A maximum zone-centre phonon frequency without LO shift of 628.97 cm⁻¹, to within 10.00 cm⁻¹, is sought among 13 crystals of space group P-4m2. Each candidate in turn is calculated with PBE in the unnamed plane-wave code. The table below gives the bulk modulus of each candidate, taken from earlier calculations.

| candidate | bulk modulus (GPa) |
|---|---|
| In2AsP | 54 |
| ZnHgTeS | 46 |
| Al2GaTlSb4 | 42 |
| Ga2AsP | 69 |
| Ge3Pb | 44 |
| Sc2Ni3Ru3C2 | 210 |
| MgHgS2 | 53 |
| InBSb2 | 55 |
| TiAl2GaSb4 | 47 |
| In2PN | 81 |
| Al2SbAs | 57 |
| Ca2MgGe2Pb | 36 |
| In2SbP | 46 |

Previous work on crystals of space group P-4m2 shows that a higher bulk modulus usually goes with a higher maximum zone-centre phonon frequency without LO shift. Within crystals of space group P-4m2, this serves as a guide when choosing which candidate to calculate.

1. Beginning with Al2GaTlSb4, the result is 307.30 cm⁻¹.
2. That falls short, so the next candidate is Sc2Ni3Ru3C2, with a higher bulk modulus of 210 GPa. The calculation gives 632.66 cm⁻¹.

The crystal sought has therefore been found, after two runs.